The aim is to identify which of 9 crystals of space group Fmm2 has a maximum zone-centre phonon frequency without LO shift of 500.0 cm⁻¹, to within 9.0 cm⁻¹. The maximum zone-centre phonon frequency without LO shift is calculated with PBEsol in VASP, one candidate at a time. The following table lists the bulk modulus of the candidates, taken from earlier calculations.

<table>
<tr><th>candidate</th><th>bulk modulus (GPa)</th></tr>
<tr><td>Sc2Ag2TeSe3</td><td>52.2</td></tr>
<tr><td>Si3Ge</td><td>79.8</td></tr>
<tr><td>In2AuSn2</td><td>56.3</td></tr>
<tr><td>Si3Sn</td><td>69.3</td></tr>
<tr><td>Na4Mg2SeS3</td><td>26.6</td></tr>
<tr><td>Ga2Ag2TeSe3</td><td>56.0</td></tr>
<tr><td>Al2Ga2Sb3As</td><td>56.9</td></tr>
<tr><td>MgCu2SiSe2S2</td><td>74.9</td></tr>
<tr><td>Si3Pb</td><td>61.0</td></tr>
</table>

For crystals of space group Fmm2, previous results suggest that the bulk modulus and the maximum zone-centre phonon frequency without LO shift tend to rise together: those with a higher bulk modulus mostly have a higher maximum zone-centre phonon frequency without LO shift. This serves as a guide in the present search. The calculation for Si3Sn, taken first, gives 476.3 cm⁻¹. The result is below the target, which points to a crystal with a higher bulk modulus. For MgCu2SiSe2S2, with a bulk modulus of 74.9 GPa, the value obtained is 462.3 cm⁻¹. This departs from the rule of thumb: the result for MgCu2SiSe2S2 lies further from the target, so factors other than the bulk modulus must also play a part. Since the result falls short of the target, the next candidate is chosen with a higher bulk modulus. This is Si3Ge, with a bulk modulus of 79.8 GPa, and its calculation yields 499.6 cm⁻¹. With this result, the crystal sought has been found, the target of 500.0 cm⁻¹ having been met after three runs.